The strain normal to the plane of ZrO2 (P2_1/c) is calculated at several values of biaxial strain in the (001) plane with MACE-MPA-0 in MACE, until it reaches 0.676 % to within 0.100 %. The settings open to calculation are limited to -1.5, -0.75, +0.75 and +1.5 %.

The search begins at +1.5 %, which gives −1.286 %. At this stage the result is too low. It is known that a crystal that is stretched in a plane usually gets thinner across it, so the search moved to −0.75 %, which gave 0.706 %. This lies within the tolerance, so the search ends here. By interpolation, a value of exactly 0.676 % corresponds to about −0.716 %.